The question for Co5Ru (Amm2) is at which biaxial strain in the (100) plane its strain normal to the plane reaches 1.9 %, within 0.2 %. We answer it with PBEsol calculations in VASP 6.6.1. The setup allows runs at -3, -1.5, +1.5 and +3 % only, and nothing in between.

At +1.5 %, the starting point, the result is -0.9 %. Our current value was too low. Physics helps here: a crystal that is stretched in a plane usually gets thinner across it. That fixes the side of the next setting, -1.5 %, and the run there gave 0.9 %. From a linear estimate through the last two points, the target lies near -3.2 %. We ran the closest available setting, -3 %, and obtained 1.8 %. This lies close enough to the target value of 1.9 %, so no further runs are needed.